Using PBEsol in Quantum ESPRESSO, we calculated the Fermi velocity of one candidate at a time, looking among 9 crystals of space group Cmmm for a value of 3.24 ×10⁵ m/s within 0.05 ×10⁵ m/s. Earlier calculations had given the volume per atom for every candidate. These values are collected in the following table.

\begin{tabular}{lr}
\hline
candidate & volume per atom (Å³) \\
\hline
Fe2NiPt & 12.215 \\
TiNbMo2 & 15.865 \\
Fe2CoNi & 10.813 \\
Fe2CoPt & 12.243 \\
Ni3Ag & 12.001 \\
TaV & 15.496 \\
TiW3 & 15.647 \\
Fe2CoPd & 12.117 \\
AgIr3 & 14.552 \\
\hline
\end{tabular}

Among crystals of space group Cmmm, earlier results showed that the Fermi velocity was mostly higher where the volume per atom was larger. The search followed this trend.

Starting with Fe2NiPt, we found a Fermi velocity of 4.39 ×10⁵ m/s.

Since the last result was too high, a candidate with a smaller volume per atom was taken. For Fe2CoNi (10.813 Å³), 3.02 ×10⁵ m/s was obtained.

The value lay below the target, so the search moved to a larger volume per atom. For Ni3Ag, with 12.001 Å³, the calculation gave 2.19 ×10⁵ m/s.

Contrary to the rule of thumb, the value for Ni3Ag lay further from the target, which showed that volume per atom alone did not decide the outcome. We continued. Since the value was below the target, the search moved to a larger volume per atom with Fe2CoPd, at 12.117 Å³, which gave 3.19 ×10⁵ m/s.

The result was within the tolerance of the target, which identified this crystal as the one sought.